The task: find which of 13 crystals of four elements reaches a band gap of 1.285 eV, within 0.200 eV, calculating one candidate at a time with PBE in Quantum ESPRESSO 7.5. Relaxation of the structures was done separately, with PBEsol.

For all candidates the mean atomic mass is known beforehand:

| candidate | structure | mean atomic mass (u) |
|---|---|---|
| LiAgOs2O6 | R32 | 59.13 |
| Ba2TaAlO6 | P4/mmm | 57.86 |
| Na4IBr3O12 | R3 | 32.53 |
| YSc3Al3N7 | R3m | 28.77 |
| Mg2HfNbO6 | P4/mmm | 41.60 |
| Co2PtIrSi4 | Pm | 77.19 |
| ScAl2Ga2N5 | R3m | 30.84 |
| Sr2ZrHfO6 | Amm2 | 54.09 |
| Al2Ga5As6P | R3m | 63.08 |
| BaMoAs2O8 | C2/m | 42.59 |
| Ba3Ge2B6O16 | P-1 | 32.52 |
| YAl2InN4 | R3m | 39.21 |
| SrZrRu6Si4 | P6/mmm | 74.80 |

For crystals of four elements, earlier results link a higher mean atomic mass to lower values of band gap in most cases, which guides the choice of candidate. The first result, for SrZrRu6Si4, is 0.000 eV. The value is too low, so Al2Ga5As6P is tried next for its lower mean atomic mass of 63.08 u. It gives 0.860 eV. By a straight line through the last two points, the target lies at a mean atomic mass near 57.29 u. The closest candidate left, Ba2TaAlO6 at 57.86 u, yields 0.992 eV. A straight line through the last two results puts the target at a mean atomic mass of about 46.27 u. Of the crystals left, BaMoAs2O8 comes nearest (42.59 u), and it gives 0.000 eV. BaMoAs2O8 does not follow the rule of thumb: its result is further from the target. Other factors besides the mean atomic mass play a part, and the search continues. Since the value is too low, the search turns to a lower mean atomic mass, choosing ScAl2Ga2N5 (30.84 u). It gives 2.635 eV. The last two results, joined by a straight line, suggest a mean atomic mass of about 36.86 u. Among the rest, YAl2InN4 (39.21 u) is nearest. It gives 1.237 eV. That meets the target of 1.285 eV, and the search stops after six runs.